### HfSi2O6 (C222): strain along [010] under uniaxial stress required for a target transverse strain

Calculations with PBE in VASP determine at which strain along [010] under uniaxial stress the transverse strain of HfSi2O6 (C222) reaches 0.4 % within 0.1 %. Computations were restricted to -2, -1, +1 and +2 %.

At -2 %, the first run yields 0.7 %. The current value is too high, and a crystal that is stretched in one direction usually shrinks across it. Accordingly, -1 % is tried next and yields 0.3 %. This is within tolerance of the target, and the search ends.